Ionisation energy of single layers that contain chlorine: search for a target value

Among 13 single layers that contain chlorine, one with an ionisation energy of 5.99 eV (tolerance 0.10 eV) is sought. Each candidate is calculated in turn at the HSE06@PBE level in GPAW. All calculations used geometries relaxed beforehand with PBE. Values of band gap for each candidate, from earlier calculations, are listed below.

| candidate | band gap (eV) |
|---|---|
| Al2NCl | 3.436 |
| Zn3Si2GeCl18 | 3.724 |
| ZnCd2Cl6 | 5.309 |
| CaCdCl4 | 5.380 |
| Mg2ZnCl6 | 6.231 |
| In2NCl | 1.695 |
| YCl3 | 6.743 |
| Ga2NCl | 3.120 |
| InCl | 3.510 |
| ZnGeCl6 | 3.889 |
| Zn3SiGe2Cl18 | 3.769 |
| MgCdCl4 | 5.519 |
| ZnHgCl4 | 3.763 |

In earlier results for single layers that contain chlorine, band gap and ionisation energy mostly increase together. Candidates are chosen accordingly.

CaCdCl4 is calculated first and gives 9.03 eV. Since the value is above the target, In2NCl is chosen next for its smaller band gap of 1.695 eV. It yields 6.08 eV. The crystal therefore matches the target, and no further candidates are needed.